The aim here is to find the share of S replaced by Te that gives AgCSN (R3m) a lattice parameter a of 7.379 Å, within 0.040 Å. I ran the calculations with r2SCAN in the unnamed code. The available settings are 0, 33.3, 66.7 and 100 %. No runs are possible between or beyond these values.

I began with a run at 100 % and got 8.213 Å. My first run used a setting at one end of the available range, and its value was already too high. That left only the settings on one side, so I ran 66.7 % next, which gave 7.904 Å. A linear estimate from the last two runs points to about 10 %. I used 0 %, the closest available setting, and it gave 7.360 Å. The value of 7.360 Å at 0 % is close enough to 7.379 Å. In total I needed three runs.